Searching over the biaxial strain in the (100) plane for a target volume per atom in NbW3C4 (Imm2)

We wish to determine the biaxial strain in the (100) plane that brings the volume per atom of NbW3C4 (Imm2) to 10.59 Å³, to within 0.04 Å³. The calculations are made in MACE with MACE-MPA-0. It should be kept in mind that runs are possible at -3, -1.5, 0, +1.5 and +3 % and at no other settings.

Our starting point is +1.5 %, which gives 10.76 Å³.
The value so far is too high. We know that stretching a crystal usually gives it more volume, so the next setting to try is 0 %. It gives 10.57 Å³.
The result meets the target of 10.59 Å³ within the tolerance, and no further runs are needed.